One at a time, 13 crystals of space group P4/mmm are calculated with PBEsol in VASP until one has a net spin moment per atom of 1.077 μB, within 0.040 μB.

Values of density of states near the Fermi level for the candidates come from earlier calculations and are given below.

| candidate | DOS within 0.2 eV of the Fermi level (states/eV per atom) |
|---|---|
| Sr2VFeO6 | 0.3 |
| Mn6GeSnC2 | 0.7 |
| TiRuBi2O6 | 0.5 |
| Fe2NiRu | 1.2 |
| FeNi5Pt2 | 1.3 |
| Fe4Co3Rh | 0.8 |
| Fe2Ni3Pt | 1.1 |
| BaCaCr2O6 | 0.7 |
| FeCo2Pt3 | 1.0 |
| CrMoC2 | 0.6 |
| CoRuBi2O6 | 0.7 |
| Mn2GaNiN | 0.6 |
| VCr5Co4 | 0.9 |

Earlier results for crystals of space group P4/mmm show that those with a higher density of states near the Fermi level mostly have a larger net spin moment per atom. This guides the choice here, though the rule is drawn from crystals of space group P4/mmm only.

The search starts with CrMoC2, whose net spin moment per atom comes out at 0.425 μB. The result falls short. Choosing a higher density of states near the Fermi level leads to VCr5Co4 (0.9 states/eV per atom), which gives 1.082 μB. Having found the crystal that meets the target, the search stops after two runs.